The biaxial strain in the (001) plane is varied for ZnO2 (Pa-3). The aim is a band gap of 3.51 eV, with a tolerance of 0.01 eV. GPAW 26.7.0 computes each run with TASK. The geometry of each crystal was first relaxed with HSE06. We can run the calculation at 0, +1, +2 and +3 %, and at no other setting.

The first run is at +1 %. It gives 3.62 eV. Too high. A single run cannot show the direction. The next run is at +3 %. It yields 3.51 eV. This is within the tolerance. The search ends.